Our task is to locate the pressure that brings the volume per atom of CaCN2 (R-3m) to 13.8 Å³, within 0.1 Å³, by means of PET-OMat-S calculations in UPET. Only the settings 0, 2, 4, 6 and 8 GPa may be used for runs. Intermediate values are not accessible.

A first calculation at 4 GPa gives a value of 14.1 Å³. We know from physics that pressure lowers the volume per atom. With the present value too high, the appropriate next setting is 8 GPa, and the calculation there gives 13.5 Å³.

A straight line through the last two runs reaches the target at about 6.0 GPa. The nearest available setting is 6 GPa, which gives 13.8 Å³. The result therefore meets the target within the tolerance. In total, three runs were needed.